At which uniaxial strain along z does CaSe (rock salt) have a volume per atom of 26.06 Å³? A deviation of up to 0.05 Å³ is accepted. The search uses PBE calculations run in the unnamed code. Runs are possible only at the following settings: -3, -2.5, -2, -1.5, -1, -0.5, 0, +0.5, +1.5 and +2 %.

The first run is made at 0 %. It gives 26.44 Å³.

The current value is too high. It is known that stretching a crystal usually gives it more volume. The next setting is chosen on that basis. The run uses -1.5 %. It gives 26.04 Å³. This value is within the tolerance around the target of 26.06 Å³. The search is complete after two runs.